Among 10 crystals of three elements, one with a band gap of 2.782 eV ± 0.200 eV is to be found. HSE06 calculations in VASP are made for one candidate at a time. All structures had been relaxed beforehand, with PBE. The candidates are listed with their known mean atomic mass.

```
candidate  structure  mean atomic mass (u)
HfGe3O8         Pmmm                    44
La2Zr2O7       Fd-3m                    52
LaGaO3          R-3c                    51
La4N2O3         Pnnm                    70
KCrF3           C2/m                    30
GaAlAs2       Pmn2_1                    62
Si6GeSn5        P3m1                    70
Ge2SnC         P-6m2                    69
VAgO3          Fd-3m                    41
Cd5Te3Se2        R3m                   110
```

For crystals of three elements, earlier results indicate that the band gap is mostly smaller when the mean atomic mass is higher. This trend was applied when selecting candidates.

The search is started with La2Zr2O7. Its band gap is found to be 5.551 eV. The result is above the target. La4N2O3, whose mean atomic mass is higher (70 u), is calculated next, and 2.751 eV is obtained. This crystal matches the target of 2.782 eV within the tolerance and is taken as the result of the search.